Which of 13 crystals of space group P1 that contain phosphorus has a band gap of 1.210 eV, within 0.100 eV? Candidates are calculated one at a time with PBEsol in GPAW 26.7.0. The table below lists the formation energy of each candidate, taken from earlier calculations.

\begin{tabular}{lr}
\hline
candidate & formation energy (eV/atom) \\
\hline
Zn4PC4N7 & 0.011 \\
AlInB6As4P4 & -0.008 \\
LiZnPTeSe3 & -0.401 \\
Cd4AsPCl2 & -0.377 \\
Zn6As2PBr3 & -0.361 \\
AlIn3Bi2P2 & -0.044 \\
Cd2GeSnP4 & -0.050 \\
Si2AsP3O14 & -2.070 \\
Al10Sb5As4P & -0.264 \\
Si2As3PO14 & -1.686 \\
Na6AsPSe4S4 & -0.776 \\
Cd4Si3GeAs4P4 & -0.131 \\
ReWMo2As4P4 & -0.327 \\
\hline
\end{tabular}

For crystals of space group P1 that contain phosphorus, earlier results indicate that the band gap is mostly smaller when the formation energy is higher. This rule guided the next choice. Si2AsP3O14 is calculated first. Its band gap is 3.815 eV. The value is above the target, and Na6AsPSe4S4, with a higher formation energy of -0.776 eV/atom, is tried next. It gives 0.962 eV. The value is below the target, and Si2As3PO14, with a lower formation energy of -1.686 eV/atom, is tried next. It gives 2.749 eV. Based on the results and the rule used to guide the search, the crystal sought should have a formation energy between -1.686 eV/atom and -0.776 eV/atom. None of the remaining candidates falls within these limits, so the search was stopped. The nearest value came from Na6AsPSe4S4 (0.962 eV).